The question is at which pressure the density of CsBr (CsCl type) reaches 5.785 g/cm³, within 0.060 g/cm³. I answered it with r2SCAN+D3(BJ) calculations in VASP 6.6.1. At the moment the only settings I can compute are 0, 2, 4 and 8 GPa.

At 0 GPa, the first result is 4.486 g/cm³.

The current value is too low. The relevant fact here is that pressure raises the density. Following it, the next setting is 2 GPa. That run gives 4.924 g/cm³.

A linear estimate through the last two runs points to about 5.9 GPa. 4 GPa is the nearest setting available, and it gives 5.252 g/cm³.

From the last two runs, a linear estimate gives about 7.3 GPa. The closest available choice is 8 GPa. The result there is 5.757 g/cm³.

This one is within the tolerance. The search is finished.